This page records a search for the strain along a shortest lattice vector under uniaxial stress that brings the band gap of Mo2Se3S (single layer) to 1.800 eV (tolerance 0.010 eV), using HSE06 as implemented in VASP 6.6.1. All calculations start from structures relaxed with PBE. Runs can be carried out at 0, +1, +2 and +4 % and at no other settings.

The value obtained at +1 %, the starting point, is 1.958 eV. This is above the target. Since a single run does not show which direction to take, a second run is made at +4 %, giving 1.806 eV. This agrees with the target of 1.800 eV within the tolerance, and the search ends after two runs.